The task: find the biaxial strain in the (0001) plane that gives LaCuO2 (R-3m) an in-plane stress of 3.9 GPa, within 0.4 GPa. We calculate with r2SCAN+D3(BJ)-ATM+SOC in the unnamed plane-wave code. Our data set gives results at -2.4, -1.2, +1.2 and +2.4 % only.

The first run, at -2.4 %, gives -4.4 GPa. Here more stretching needs more tensile stress. Our result is too low, so -1.2 % is the sensible next step. It yields -2.1 GPa.

The linear estimate from the last two runs is about +1.9 %. The nearest setting we can use is +2.4 %. The result is 3.9 GPa. That is close enough to 3.9 GPa, and we stop here after three runs.